I want to find, among 11 crystals of space group I4/mmm, one with a volume per atom of 26.20 Å³ within 0.60 Å³. Each candidate is calculated separately with SevenNet-0 in SevenNet 0.13.0.

The table lists the mean atomic mass, which I already have for all candidates.

| candidate | mean atomic mass (u) |
|---|---|
| Sn3SeS2 | 83.2 |
| ZrAl8Co4 | 41.8 |
| MnFe3Ni4 | 57.2 |
| Pb3Te2Se | 159.3 |
| Sc4AlN5 | 27.7 |
| TiMn4Al8 | 37.2 |
| HfTi2Si2 | 66.1 |
| Ba3Sn2O7 | 63.5 |
| TiAl8Co4 | 38.4 |
| Ti2Ta2PN3 | 66.3 |
| HfAl8Co4 | 48.5 |

I choose using a trend from earlier results for crystals of space group I4/mmm: where the mean atomic mass is higher, the volume per atom is mostly larger as well.

1. For HfTi2Si2, my first candidate, I obtain 16.64 Å³.
2. To bring the value up I need a higher mean atomic mass, so I calculate Sn3SeS2 (83.2 u) and find 25.97 Å³.

That matches the target of 26.20 Å³ within the tolerance, so I stop here.